In this example, the question is which of 13 crystals that contain hafnium has an effective electron mass of 0.41 mₑ, within 0.03 mₑ. We calculate the effective electron mass for one candidate at a time, using PBE in SIESTA 5.4.2. One detail to keep in mind is that the crystal structures were relaxed with PBEsol before these calculations were made.

The table below collects the minimum direct gap for all candidates, known from earlier calculations.

| candidate | structure | minimum direct gap (eV) |
|---|---|---|
| Zr3HfO8 | Amm2 | 4.154 |
| Zr2HfO6 | I4/mmm | 3.622 |
| HfSi2GeO8 | Pm | 1.839 |
| HfSi3O8 | C2/m | 3.398 |
| Ba3SrZr2Hf2O12 | I4mm | 3.318 |
| Zr3HfS8 | P-43m | 0.867 |
| BaHfAl2O6 | I-42m | 3.473 |
| BaHf2PbO6 | Amm2 | 3.929 |
| Hf2SiGeO8 | I-4 | 4.672 |
| BaHf2PbO6 | Pm | 3.965 |
| ZrHfSiGeO8 | Imm2 | 1.360 |
| HfSiGeN4 | Pm | 2.212 |
| Mg2HfTiO6 | Fm-3m | 1.189 |

Since earlier results for crystals that contain hafnium show that a larger minimum direct gap mostly comes with a larger effective electron mass, the minimum direct gap gives us a hint about where to look.

The first candidate is Hf2SiGeO8, and its effective electron mass comes out as 1.22 mₑ. Because the result is too high, we choose HfSiGeN4, whose minimum direct gap of 2.212 eV is smaller. Its result is 0.52 mₑ. From the last two results, a linear estimate points to a minimum direct gap of roughly 1.825 eV. We try HfSi2GeO8, whose minimum direct gap of 1.839 eV is nearest, and obtain 0.56 mₑ. Contrary to expectation, HfSi2GeO8 moved the result away from the target. The minimum direct gap alone does not decide the outcome, and the search goes on. Because the result is too high, we choose ZrHfSiGeO8, whose minimum direct gap of 1.360 eV is smaller. Its result is 0.43 mₑ. With 0.43 mₑ, ZrHfSiGeO8 meets the target of 0.41 mₑ. The search took four runs.